Finding the biaxial strain in the (001) plane at which the minimum direct gap of KGaSe2 (I-42d) is 2.084 eV, within 0.010 eV, took several r2SCAN calculations in GPAW, which I describe below. I should add that I can only run the calculations at 0, +0.8, +1.6 and +2.4 % and at nothing in between.

At +0.8 %, the first calculation came out at 2.241 eV.

Since the result was too high and one point alone gives no direction, I added a run at +2.4 %, which came out at 2.088 eV. Since this lies within the tolerance, the search was complete after two runs.